**Finding the strain along [001] under uniaxial stress that gives Ga3InSbAs3 (Cm) the density we want**

Which strain along [001] under uniaxial stress gives Ga3InSbAs3 (Cm) a density of 5.440 g/cm³, to within 0.006 g/cm³? We find out by calculating with LDA in SIESTA. Here the calculations cover 0, +1.5, +3 and +4.5 % and no other settings.

We start at 0 % and get 5.519 g/cm³. Right now we are too high. Here the physics helps: stretching a crystal usually lowers its density. That points us to +3 %, which gives 5.436 g/cm³. This one lands close enough to 5.440 g/cm³, inside the tolerance, and the search ends.